Setting the density of states near the Fermi level of LaS (rock salt) through the share of La replaced by Lu

The target is a density of states near the Fermi level of 0.432 states/eV per atom for LaS (rock salt), with a tolerance of 0.004 states/eV per atom. The share of La replaced by Lu is varied between runs, each calculated with PBE in CP2K. At settings other than 0, 25, 50, 75 and 100 %, no runs could be done.

A first run is made at 25 %. It gives 0.479 states/eV per atom.

This value is too high. Since a single run does not indicate in which direction to proceed, a second run is made at 50 %. It gives 0.464 states/eV per atom.

The direction was correct, the step too small. Continuing to 75 % gives 0.434 states/eV per atom.

The result therefore agrees with the target of 0.432 states/eV per atom within the tolerance, and no further run is needed.